### Biaxial strain in the (001) plane as a control on the mean nearest-neighbour distance of AuPdSn8 (C222)

I now ask what biaxial strain in the (001) plane brings the mean nearest-neighbour distance of AuPdSn8 (C222) to 2.786 Å, allowing a tolerance of 0.001 Å. To find out, I carried out a series of PBEsol calculations in the unnamed plane-wave code. Calculations are available only at the following settings: -1, 0, +1 and +2 %.

The first run, at 0 %, gives 2.794 Å. It is known that stretching a crystal usually moves its atoms apart. With the current value too high, this points me towards -1 %, where the result is 2.787 Å. This meets the target of 2.786 Å within the tolerance, which concludes the search.